The aim is to find the biaxial strain in the (100) plane that gives CrWB2 (Amm2) a Fermi velocity of 4.439 ×10⁵ m/s, to within 0.030 ×10⁵ m/s. Runs with PBE in FLEUR settle the question. The structures used here come from an earlier relaxation with LDA. Runs are available only at the following settings: -1.2, 0, +1.2 and +2.4 %.

Starting at 0 %, the calculation gives 4.296 ×10⁵ m/s. The result falls short of the target. A second run at +2.4 % is needed to see which way to go, and it gives 3.893 ×10⁵ m/s.

The last two runs, joined by a straight line, give an estimate of about -0.9 %. The next run therefore goes to -1.2 %, the nearest available setting, giving 4.433 ×10⁵ m/s. This is close enough to 4.439 ×10⁵ m/s, so no further runs are needed.